The task is to find which of 12 crystals of four elements has a minimum direct gap of 0.47 eV, to within 0.02 eV. We work through the candidates one by one. The calculations use LDA (VWN) in FLEUR. The relaxation of the structures was done beforehand, with rVV10.

The mean atomic mass of each candidate is already known. It is listed below.

| candidate | structure | mean atomic mass (u) |
|---|---|---|
| PbBi2Te2S2 | R-3m | 135 |
| GeBi2Sb2Te7 | P3m1 | 136 |
| SnBiSbTe4 | R3m | 137 |
| YPbSbI2 | P-6m2 | 134 |
| GeBi2Sb2Te7 | P-3m1 | 136 |
| WMoSe3S | P3m1 | 91 |
| YPbPI2 | P-6m2 | 116 |
| GeBiSb3S7 | P3m1 | 73 |
| InGeSb3S7 | P3m1 | 65 |
| Sn4TeSeS2 | Pm | 93 |
| PbAs2Te2S2 | R-3m | 97 |
| Sc2Ge2Se2S3 | P3m1 | 54 |

I used a trend from earlier results for crystals of four elements. In these, a higher mean atomic mass mostly comes with a smaller minimum direct gap. First we calculate YPbPI2. It gives 0.79 eV. The value is too high, so the next crystal needs a higher mean atomic mass. We try SnBiSbTe4 (137 u) and get 0.21 eV. The last two results give a linear estimate of about 128 u for the mean atomic mass. Among those left, YPbSbI2 is nearest, at 134 u. It gives 0.48 eV. This is within the tolerance. So this crystal is the one, found after three runs.